### Finding the biaxial strain in the (0001) plane that gives WSe2 (P6_3/mmc) a target mean nearest-neighbour distance

This workflow looks for the biaxial strain in the (0001) plane that brings the mean nearest-neighbour distance of WSe2 (P6_3/mmc) to 2.520 Å, with a tolerance of 0.002 Å. The calculations use PBE+D3(BJ) in VASP 6.6.1. Runs are available only at the following settings: -3, -1.5, 0, +1.5 and +3 %.

A first run is made at 0 %. It gives 2.536 Å.

The current result is too high. Since stretching a crystal usually moves its atoms apart, the next setting is chosen on the side that corrects this, which is -3 %. It gives 2.520 Å.

The search is complete after two runs, because this value is within the tolerance.